We screen 13 films that contain tellurium for an ionisation energy of 5.47 eV, within 0.04 eV, calculating one candidate after another with PBEsol in GPAW 26.7.0. From earlier calculations, the candidates have the following band gaps.

| candidate | crystal structure | film | band gap (eV) |
|---|---|---|---|
| AlCuTe2(110) | I-42d | 4.2 Å | 1.736 |
| LiInTe2(11-20) | P3m1 | 6.8 Å | 1.249 |
| GeSn2Te2Se(11-20) | P3m1 | 8.5 Å | 0.527 |
| Ge3SnTe2Se2(010) | Cm | 6.2 Å | 0.506 |
| Ga2GeTe(110) | I-42d | 12.6 Å | 0.517 |
| PtTeS(11-20) | P3m1 | 3.8 Å | 0.644 |
| CdTe(110) | zinc blende | 11.4 Å | 1.306 |
| Al2TeC(11-20) | R3m | 7.2 Å | 0.781 |
| RbMo3Te3(0001) | P6_3/m | 4.6 Å | 0.159 |
| ZnBeTeS(010) | Cm | 3.9 Å | 3.008 |
| MgTe3(100) | P-42_1m | 3.9 Å | 0.911 |
| BaTe3(100) | P-42_1m | 7.9 Å | 1.047 |
| InTe(010) | C2/m | 6.7 Å | 0.146 |

For films that contain tellurium, earlier results show band gaps and ionisation energies rising together in most cases, and the choice of candidates follows this. The first candidate is BaTe3(100), with an ionisation energy of 5.21 eV. This is too low, so a crystal with a larger band gap is next: CdTe(110), at 1.306 eV. It gives 5.23 eV. Too low, so we move to a larger band gap: AlCuTe2(110), with 1.736 eV, gives 5.47 eV. This is within tolerance of the target, 5.47 eV, so this crystal is the one sought. The search took three runs.